At what biaxial strain in the (001) plane does the volume per atom of HfNiGe (half-Heusler) come to 16.989 Å³, give or take 0.040 Å³? This search answers the question with PBE calculations run in CP2K. Runs are available at -2, -1, 0, +1 and +2 % and at no other settings.

Starting at 0 %, we get a result of 16.777 Å³. The value obtained so far is too low. Since stretching a crystal usually gives it more volume, the next run uses +1 %, which gives 16.994 Å³. This is within the tolerance, so the search is complete. By interpolation, the setting for exactly 16.989 Å³ lies at about +0.98 %.